Using VASP 6.6.1 with PBE, we search for the biaxial strain in the (0001) plane at which the mean nearest-neighbour distance of GaAgO2 (P6_3/mmc) equals 2.0405 Å within 0.0010 Å. The set of available settings is limited to -3.6, -2.4, -1.2 and 0 %.

At 0 %, the first calculation gives 2.0490 Å. The value so far is too high. Since stretching a crystal usually moves its atoms apart, the next setting should be -2.4 %, which gives 2.0318 Å. A straight line through the last two runs reaches the target at about -1.2 %. The nearest available setting is -1.2 %, which gives 2.0402 Å. This is within the tolerance, so the search stops here.